The aim is to find the biaxial strain in the (001) plane at which the density of Si2CN4 (Aea2) reaches 2.21 g/cm³, within 0.01 g/cm³. Calculations with PBE in VASP are used to answer this. Because the runs were restricted to -2, -1, 0, +1 and +2 %, intermediate settings are not considered here.

The first run, at 0 %, gives 2.18 g/cm³. It is known that stretching a crystal usually lowers its density. With the current value too low, the search therefore continues at −2 %, where the result is 2.26 g/cm³. A linear estimate based on the last two results gives about −0.7 %. At −1 %, the nearest available setting, the value is 2.21 g/cm³. That value is acceptable, and the search is complete.